**A search over biaxial strain in the (001) plane for a target strain normal to the plane in K4Li2AsP (Amm2)**

At which biaxial strain in the (001) plane does K4Li2AsP (Amm2) reach a strain normal to the plane of 1.5 %, within 0.2 %? We determine this by PBE calculations with Quantum ESPRESSO. Keep in mind that calculations are possible at -3, -1.5, +1.5 and +3 % and at no other settings.

We start at +1.5 % and obtain -1.0 %. Known from physics: a crystal that is stretched in a plane usually gets thinner across it. With the current value too low, the search moves to -1.5 % and obtains 1.1 %.

Since the last step moved toward the target but fell short, we continue in the same direction to -3 %, which yields 2.1 %. The search ends without a match. The settings -3 % and -1.5 % are neighbours, and the target of 1.5 % lies between their results, but neither result is within the tolerance. The closer of the two is -1.5 %, with 1.1 %. A straight line between the two results reaches the target at about -2.1 %.

All of the runs discussed so far are gathered below, in the order in which they were made.

```
strain (%)  normal strain (%)
1.5                      -1.0
-1.5                      1.1
-3                        2.1
```